Goal: among 11 films with (100) faces that contain oxygen, a crystal with an electron affinity of 0.84 eV (within 0.20 eV). Each candidate was run singly with SCAN in VASP. Geometry: relaxed with r2SCAN prior to the calculations recorded here.

For each candidate the band gap had been calculated before. The table gives these values.

| candidate | crystal structure | film | band gap (eV) |
|---|---|---|---|
| K2HBrO(100) | P2_1/m | 19.0 Å | 4.0 |
| ZrHfTi2O8(100) | Imm2 | 10.1 Å | 2.0 |
| LiGaO2(100) | Pna2_1 | 8.1 Å | 2.3 |
| Sr2TiSnO6(100) | I4/m | 11.2 Å | 3.1 |
| Li2SO4(100) | P2_1/c | 8.1 Å | 6.6 |
| SiGeO4(100) | Cmmm | 6.1 Å | 3.9 |
| MgTaNbO6(100) | P-42_1m | 9.5 Å | 3.2 |
| Cd2Sn3O8(100) | C2/m | 10.6 Å | 2.2 |
| ZrSiGe2O8(100) | Cmmm | 9.3 Å | 1.4 |
| CO2(100) | P4_12_12 | 8.1 Å | 5.3 |
| HfO2(100) | Pca2_1 | 5.2 Å | 4.5 |

Among films with (100) faces that contain oxygen, a larger band gap had mostly gone with a smaller electron affinity in earlier results. The search was steered by this.

Run 1 was on Sr2TiSnO6(100). The electron affinity came to 3.48 eV.

To bring the value down toward the target, a larger band gap was tried: CO2(100), at 5.3 eV, which gave 3.40 eV.

Result too high. Moved to a larger band gap with Li2SO4(100) (6.6 eV): 0.88 eV.

Its result lay within the tolerance, so this was the crystal looked for. The search ended after three runs.